Which of 12 crystals that contain carbon has a minimum direct gap of 3.9 eV, within 0.1 eV? To answer this, the minimum direct gap was calculated for one candidate at a time with AM05 in VASP 6.6.1.

The mean atomic mass is already known for every candidate and is listed below.

| candidate | structure | mean atomic mass (u) |
|---|---|---|
| Si3GeC4 | Cm | 25.6 |
| Mg2C3 | Pnnm | 16.9 |
| SiC | R3m | 20.0 |
| ZrSiC2 | R3m | 35.8 |
| Ge2CO6 | C222 | 28.1 |
| SnC | P3m1 | 65.4 |
| Mg2Ag2CS | P4mm | 51.4 |
| Rb2PdC2 | P-3m1 | 60.3 |
| SnC | P6_3mc | 65.4 |
| GeC3O8 | C2 | 19.7 |
| Al4C3 | R-3m | 20.6 |
| Al2CO | P-6m2 | 20.5 |

Since, for crystals that contain carbon, a higher mean atomic mass has mostly been found together with a smaller minimum direct gap, this trend served as a guide for the choice. Calculation starts with ZrSiC2, which gives 1.0 eV. Below target. Next is GeC3O8, chosen for its lower mean atomic mass (19.7 u), with the result 3.9 eV. Hence this crystal is the one being looked for, and no further candidates need to be examined.